Target volume per atom for Y2ScAlO6 (P-6m2): search over biaxial strain in the (0001) plane

The aim is to find the biaxial strain in the (0001) plane at which Y2ScAlO6 (P-6m2) has a volume per atom of 12.57 Å³, to within 0.01 Å³. Calculations use PBEsol in the unnamed code. Only the settings -0.5, 0, +0.5 and +1 % can be computed, and the search is restricted to them.

We start at 0 % and obtain 12.50 Å³. The current result is too low, and stretching a crystal usually gives it more volume. The search accordingly continues with +1 % and obtains 12.62 Å³. A linear estimate from the last two runs puts the target near +0.58 %. We run at +0.5 %, the closest available setting, and obtain 12.56 Å³. With this, the target is met and the search is complete.